## Biaxial strain in the (0001) plane and the strain normal to the plane of ZnSe (wurtzite)

The goal is the biaxial strain in the (0001) plane at which ZnSe (wurtzite) has a strain normal to the plane of −1.728 %, to within 0.200 %. Runs use PBE in VASP 6.6.1. Settings available for runs: -3, -1.5, +1.5 and +3 %. Intermediate values are not covered.

Starting at +1.5 %, the result is −0.796 %.

The value so far is too high. Since a crystal that is stretched in a plane usually gets thinner across it, the next setting is +3 %, which gives −1.596 %.

This meets the target of −1.728 % within tolerance, and the search ends after two runs in total.